Finding the biaxial strain in the (100) plane that gives AlBN2 (Cm) a chosen band gap

The band gap of AlBN2 (Cm) is to be brought to 3.442 eV, within 0.020 eV, by choosing the biaxial strain in the (100) plane. r2SCAN calculations in Quantum ESPRESSO 7.5 are used. The crystal structures had been relaxed with PBEsol before these calculations. Calculations are available only at -1.6, -0.8, 0, +0.8 and +1.6 %.

A first calculation at 0 % yields 3.579 eV. This is too high. One run does not show which way to go. A second run is made at -0.8 %. It gives 3.661 eV. The last two runs define a straight line. It meets the target at about +1.34 %. The next run is at +1.6 %, the nearest setting. The result is 3.335 eV. By a linear estimate, the target lies at about +0.81 %. The run is made at +0.8 %, the nearest possible setting. It yields 3.448 eV. The value is within the tolerance of the target, so the search stopped.